Which of the crystals that contain aluminium has the wanted effective hole mass

The goal is to find, among 11 crystals that contain aluminium, a crystal whose effective hole mass is 0.250 mₑ to within 0.030 mₑ. The effective hole mass was computed with r2SCAN+rVV10 in the unnamed code, candidate by candidate. These are the band gap values from earlier calculations, one per candidate:

```
candidate           band gap (eV)
RbKAl2H8 (Cmmm)             3.004
YAlBN3 (P3m1)               1.922
Al4Si4TeS3 (Pm)             1.386
AlInS3 (R3c)                2.264
Sc3AlInN5 (R3m)             1.270
NbAlO4 (Pbcn)               3.212
AlGa2In2P5 (I-4m2)          1.559
AlGa2N3 (Fmm2)              1.567
Al3As2P (P3m1)              1.682
Al2AsP (P3m1)               1.627
AlGa5N6 (R3)                2.751
```

Looking at earlier results for crystals that contain aluminium, those with a larger band gap tend to have a larger effective hole mass. I used that to pick candidates.

1. The first calculation is for AlInS3. It gives 0.680 mₑ.
2. Too high. Moving to a smaller band gap, the next candidate is AlGa2In2P5 (1.559 eV), which gives 0.249 mₑ.

This crystal fits 0.250 mₑ, which means the search is over after two runs.